We run GPAW 26.7.0 with PBEsol at several values of the pressure until the product of resistivity and mean free path of AlNi (CsCl type) lies within 0.008 ×10⁻¹⁶ Ω m² of 7.172 ×10⁻¹⁶ Ω m². Runs are possible only at 0, 2, 4 and 8 GPa, and the search therefore stays within this set.

At 0 GPa, the first calculation yields 7.260 ×10⁻¹⁶ Ω m². An extreme setting opens the search, and its result exceeds the target. The remaining candidates therefore all lie on one side. The protocol now runs 4 GPa and records 7.173 ×10⁻¹⁶ Ω m². That meets the tolerance, so no further run is needed.